**Matching a wanted band gap among crystals of space group P6_3mc that contain oxygen**

Can one of 8 crystals of space group P6_3mc that contain oxygen reach a band gap of 3.743 eV? A match within 0.200 eV counts. We test candidates one after another with HSE06@PBE, run in GPAW. These calculations start from structures that were already relaxed with PBE.

For each candidate, the table shows its known mean atomic mass.

| candidate | mean atomic mass (u) |
|---|---|
| AlPO4 | 20.33 |
| CdHClO | 41.22 |
| CdHBrO | 52.33 |
| CdHOF | 37.10 |
| SiSn6O8 | 57.89 |
| SiGeO4 | 27.45 |
| ZnO | 40.69 |
| ZrSiO4 | 30.55 |

Earlier results for crystals of space group P6_3mc that contain oxygen show a pattern. Those with a higher mean atomic mass mostly have a smaller band gap. This guides the choice of the next candidate.

First up is SiSn6O8, with a band gap of 2.611 eV. That falls short. Next is CdHClO, whose mean atomic mass is lower at 41.22 u. The calculation yields 3.838 eV. That is close enough to 3.743 eV. The search among the crystals ends here.